Screening crystals that contain potassium by formation energy

Question: which of 9 crystals that contain potassium has a formation energy of -1.845 eV/atom, within 0.070 eV/atom? The formation energy is calculated with PBE in VASP, one candidate at a time. Table: volume per atom for each candidate, from earlier calculations.

<table>
<tr><th>candidate</th><th>volume per atom (Å³)</th></tr>
<tr><td>K3CoGe4 (Pmmn)</td><td>29.8</td></tr>
<tr><td>KScTeS (R3m)</td><td>27.8</td></tr>
<tr><td>KScPBr (R3m)</td><td>27.2</td></tr>
<tr><td>K2CdPbSbP (Pc)</td><td>36.1</td></tr>
<tr><td>KSrN (P4_2/mmc)</td><td>27.4</td></tr>
<tr><td>K3BiSbCl9 (P3m1)</td><td>34.3</td></tr>
<tr><td>KAl2MoF6 (Fm-3m)</td><td>18.8</td></tr>
<tr><td>K2PdAs2 (Cmcm)</td><td>29.3</td></tr>
<tr><td>K2NbBiO6 (Fm-3m)</td><td>14.0</td></tr>
</table>

Guide: among crystals that contain potassium, earlier results link a larger volume per atom with a higher formation energy in most cases.

1. Starting with K3CoGe4, the calculation gives -0.065 eV/atom.
2. To lower the result, the next crystal has a smaller volume per atom: K2NbBiO6, 14.0 Å³, giving -1.818 eV/atom.

With this result the target -1.845 eV/atom is met, and this crystal is the answer.